**Searching sheets that contain sulfur for a chosen effective electron mass**

One by one, 11 sheets that contain sulfur can be calculated with LDA in SIESTA 5.4.2. The question is which of them has an effective electron mass of 0.397 mₑ, within 0.007 mₑ. The structures themselves come from an earlier relaxation with r2SCAN+D3(BJ). Earlier calculations give the minimum direct gap of each candidate, as listed below.

```
candidate          form  minimum direct gap (eV)
HfSeS          3 layers                     0.58
Hf2Se3S    single layer                     0.70
Sb4Se3S3       2 layers                     1.02
WMoSe2S2   single layer                     1.55
SnSeS          5 layers                     0.82
ZrHfTiS6   single layer                     1.01
W4Se7S     single layer                     1.63
ZrS2           5 layers                     1.45
W2Se3S     single layer                     1.66
WMoSeS3        2 layers                     1.37
PtSn2S6        2 layers                     1.65
```

Earlier results for sheets that contain sulfur show that those with a larger minimum direct gap mostly have a larger effective electron mass. This guides the choice of the next candidate.

We begin with WMoSe2S2. Its effective electron mass comes out as 0.425 mₑ. The value is above the target, so the next choice is ZrS2, with a smaller minimum direct gap of 1.45 eV, and it gives 0.498 mₑ. The value for ZrS2 moves the wrong way, showing that more than minimum direct gap matters. The search carries on. Since the result is too high, the search turns to Sb4Se3S3, whose minimum direct gap is smaller at 1.02 eV. Its result is 0.227 mₑ. A linear estimate from the last two results points to a minimum direct gap near 1.29 eV. The closest remaining candidate is WMoSeS3, with 1.37 eV, and its result is 0.401 mₑ. That matches the target of 0.397 mₑ within the tolerance, so the search ends with this crystal.